At which biaxial strain in the (010) plane does the density of Na2Cu4S3 (C2/m) reach 4.50 g/cm³? We allow a tolerance of 0.02 g/cm³ and find the answer with PBEsol calculations in the unnamed code. To answer this, we work with a short list of settings: -2.4, -1.2, 0, +1.2 and +2.4 %. No other settings can be used for the runs.

The search starts at 0 %, where the result is 4.56 g/cm³.

Let us use what we know from physics. The current value is too high, and stretching a crystal usually lowers its density. That points us toward +2.4 %, and the calculation gives 4.41 g/cm³.

A straight line through the last two runs reaches the target at about +1.0 %. The nearest setting available is +1.2 %, and it gives 4.49 g/cm³.

Because this is within the tolerance, the search is finished after three runs.

The table below lists every run described above, in the order in which it was made.

| strain (%) | density (g/cm³) |
|---|---|
| 0 | 4.56 |
| 2.4 | 4.41 |
| 1.2 | 4.49 |